We look for the biaxial strain in the (010) plane that brings the band gap of Sc2AlIn3N6 (P1) to 1.689 eV (tolerance 0.004 eV), calculating with LDA in CP2K. The geometries used here had been relaxed with PBE first. Keep in mind that runs are restricted to -1.5, -0.75, 0, +0.75 and +1.5 %.

At 0 %, the result is 1.664 eV. That is too low. One run alone does not tell which way to go, so the next is at +1.5 %. It gives 1.568 eV.

Since the last step led away from the target, the next run is at −1.5 %, on the opposite side. It gives 1.697 eV. The results at −1.5 % and 0 % lie on either side of the target. A run at −0.75 %, between the two, gives 1.687 eV. Good enough. The search is finished.